Which of 16 crystals of space group I-4m2 that contain nitrogen has an elastic constant C13 of 157.90 GPa, within 3.00 GPa? To find out, the elastic constant C13 is calculated for one candidate at a time with PET-OMat-S in UPET. Before the search begins, it helps to recall the mean nearest-neighbour distance of each candidate, which earlier calculations have already provided. These values are given in the following table.

```
candidate  mean nearest-neighbour distance (Å)
Al3P2N                                  2.1779
Al3PN2                                  2.0124
YSc2InN4                                2.2618
B3PN2                                   1.6743
Ga3B2N5                                 1.7700
Ti2W2CN                                 2.0415
Ta2Nb2CN2                               2.1919
ScAl2N3                                 1.9551
Ga3As2N                                 2.2740
AlGa2PN2                                2.0376
Al2InP2N                                2.2201
Sc5In2N7                                2.1265
Ti2V2CN                                 1.9983
AlIn2N3                                 2.0552
Ti2Mo2CN                                2.0224
Ti2Ru2CN                                2.0480
```

Among crystals of space group I-4m2 that contain nitrogen, a larger mean nearest-neighbour distance has mostly gone together with a lower elastic constant C13 in earlier results, and the search uses this to decide which candidate to try. The first candidate is Ti2Mo2CN, and its elastic constant C13 comes out as 123.18 GPa. The result falls short of the target. We therefore choose ScAl2N3, with its smaller mean nearest-neighbour distance of 1.9551 Å, and the calculation gives 134.22 GPa. From the last two points, a straight line reaches the target at a mean nearest-neighbour distance of about 1.8107 Å. We therefore calculate Ga3B2N5, whose mean nearest-neighbour distance of 1.7700 Å is closest, and obtain 155.96 GPa. This is within the tolerance around the target of 157.90 GPa, so the crystal sought has been found.